Selecting among crystals that contain sulfur by basal-plane lattice thermal conductivity at 300 K

Among 10 crystals that contain sulfur, one is to be found whose basal-plane lattice thermal conductivity at 300 K equals 8 W/(m K) within a tolerance of 1 W/(m K). The candidates are calculated one after another, with PBEsol in VASP. The following values of the transverse speed of sound are available from earlier calculations.

```
candidate  structure  transverse speed of sound (km/s)
MgBeCdS3        P3m1                              2.44
Ga2HgS4          I-4                              2.14
BaS3         P-42_1m                              2.52
Pb3SeS2        P-3m1                              2.01
ZnHgS2        P6_3mc                              1.90
BaCu2S2       I4/mmm                              2.43
Be2SeS         I-42d                              4.15
Li6SeS2       I4/mmm                              3.80
MgZn2Se2S      I-4m2                              2.33
Mg3HgS4        P-4m2                              2.20
```

The selection is guided by earlier results for crystals that contain sulfur, in which a higher transverse speed of sound mostly accompanies a higher basal-plane lattice thermal conductivity at 300 K.

The search is begun with Ga2HgS4, for which 3 W/(m K) is obtained. This is too low, so a crystal with a higher transverse speed of sound is taken next: BaCu2S2, whose transverse speed of sound is 2.43 km/s. It gives 2 W/(m K). Against expectation, BaCu2S2 has taken the search further from the target. Thus the transverse speed of sound alone does not decide the outcome, and further candidates must be tried. Since the result falls short of the target, the next candidate should have a higher transverse speed of sound. BaS3 is chosen (2.52 km/s), and 2 W/(m K) is obtained. A value below the target calls for a crystal with a higher transverse speed of sound. The choice falls on Li6SeS2 (3.80 km/s), which yields 9 W/(m K). This crystal meets the target within the tolerance, and no further candidates are examined after four runs.